Target: an elastic constant C12 of 84.98 GPa, within 4.00 GPa. Candidates: 10 crystals that contain nickel. Each is calculated in turn with PBEsol in GPAW.

The following table gives the formation energy of the candidates. These values come from earlier calculations.

\begin{tabular}{lr}
\hline
candidate & formation energy (eV/atom) \\
\hline
Ni3Pt (Cu3Au type) & -0.06 \\
AlNiRhRu (F-43m) & -0.30 \\
LuNiP (half-Heusler) & -0.99 \\
HfNiGe (half-Heusler) & -0.80 \\
CoNi3 (Cu3Au type) & 0.01 \\
NiRuSi (half-Heusler) & 0.03 \\
MnNiSb (half-Heusler) & -0.16 \\
TiNiGe (half-Heusler) & -0.75 \\
NiW3 (Cu3Au type) & 0.17 \\
ZrNiGe (half-Heusler) & -0.85 \\
\hline
\end{tabular}

The choice of candidates relies on earlier results for crystals that contain nickel. There, the elastic constant C12 mostly rises with the formation energy. Those with a higher formation energy mostly have a higher elastic constant C12.

The first candidate is AlNiRhRu. Its elastic constant C12 comes out as 193.85 GPa. The last result is too high. A crystal with a lower formation energy is next. This is LuNiP, with a formation energy of -0.99 eV/atom. It gives 85.80 GPa. Its value meets the target of 84.98 GPa within the tolerance. The search stops with this crystal.